Screening of crystals that contain zirconium for a target density

Which of 10 crystals that contain zirconium has a density of 4.87 g/cm³, within 0.10 g/cm³, is determined by calculating the density for one candidate at a time with vdW-DF2 in SIESTA 5.4.2. Known values of mean atomic mass for all candidates are given in the following table.

| candidate | structure | mean atomic mass (u) |
|---|---|---|
| Zr8O13 | R-3 | 44.66 |
| Sr2ZrTiO6 | Pmna | 41.03 |
| ZrHfPb2O6 | Cm | 78.01 |
| Zr2HfTiSi4 | Pm | 65.14 |
| Zr2Cu | I4/mmm | 82.00 |
| Sr2ZrRuO6 | Pmna | 46.35 |
| Ba3Zr2SnO9 | P4/mmm | 57.14 |
| CaZrO3 | Cm | 35.86 |
| SrZrO3 | Cm | 45.37 |
| MgZrO3 | Cm | 32.71 |

Earlier results for crystals that contain zirconium show that those with a higher mean atomic mass mostly have a higher density. For crystals that contain zirconium, this is used to guide the choice.

The search starts with ZrHfPb2O6, which gives 8.32 g/cm³.

A lower mean atomic mass is sought because the last value is too high. The candidate MgZrO3 (32.71 u) is taken and gives 4.19 g/cm³.

A linear estimate from the last two results places the target at a mean atomic mass near 40.17 u. The closest remaining candidate is Sr2ZrTiO6, at 41.03 u, which yields 4.89 g/cm³.

The crystal sought is thereby found, and no further candidates are examined.